A search among crystals of three elements for a given formation energy

We calculate the formation energy of 14 crystals of three elements one after the other with r2SCAN in VASP, until a value lies within 0.08 eV/atom of -2.28 eV/atom.

Earlier calculations give the mean nearest-neighbour distance of each candidate, listed below.

| candidate | mean nearest-neighbour distance (Å) |
|---|---|
| AlIn3As4 (Pm) | 2.549 |
| BeInAs (P6_3/mmc) | 2.570 |
| Ta3Nb3C4 (P3m1) | 2.178 |
| CaLiN (Pnma) | 2.191 |
| AlGa2P3 (P6_3mc) | 2.361 |
| Cr2CoO4 (spinel) | 1.974 |
| MgVSe2 (C2/m) | 2.686 |
| SrLi2Si2 (I4/mmm) | 2.668 |
| In5Sb4N (R3m) | 2.636 |
| Al3As2N (Cmc2_1) | 2.099 |
| Ta3Al2C5 (C2/m) | 2.169 |
| Ti4Cu3O12 (Im-3) | 1.891 |
| YVSe4 (I4_1/amd) | 2.370 |
| In2AuSb3 (Imm2) | 2.724 |

The search draws on a trend seen earlier for crystals of three elements: a larger mean nearest-neighbour distance mostly comes with a higher formation energy. The search begins with CaLiN, which gives -0.81 eV/atom. Since the value is above the target, the next candidate has a smaller mean nearest-neighbour distance: Ti4Cu3O12 at 1.891 Å, giving -2.32 eV/atom. With this result the crystal in question is found, after two runs.